# Searching crystals of space group Imma that contain platinum for a given maximum zone-centre phonon frequency without LO shift

The target is a maximum zone-centre phonon frequency without LO shift of 198 cm⁻¹, with a tolerance of 20 cm⁻¹, among 10 crystals of space group Imma that contain platinum. Each candidate is calculated separately with PET-OMat-S in UPET 0.3.1. The table below gives the known mean atomic mass of each candidate.

| candidate | mean atomic mass (u) |
|---|---|
| Co2PtO4 | 54 |
| ZnInPt | 125 |
| AlCuPt | 95 |
| GdFePt | 136 |
| FePtB2 | 68 |
| AlPtPb | 143 |
| Li2PtP2O7 | 32 |
| LuFePt | 142 |
| PtSnSe4 | 105 |
| SrFePt | 113 |

Earlier results for crystals of space group Imma that contain platinum show that those with a higher mean atomic mass mostly have a lower maximum zone-centre phonon frequency without LO shift. That guides the choice of the next candidate.

For AlCuPt, the first candidate, the result is 381 cm⁻¹.

The last result lies above the target. Going to a higher mean atomic mass, the choice is SrFePt with 113 u, giving 185 cm⁻¹.

With this result inside the tolerance, the search is complete after two runs.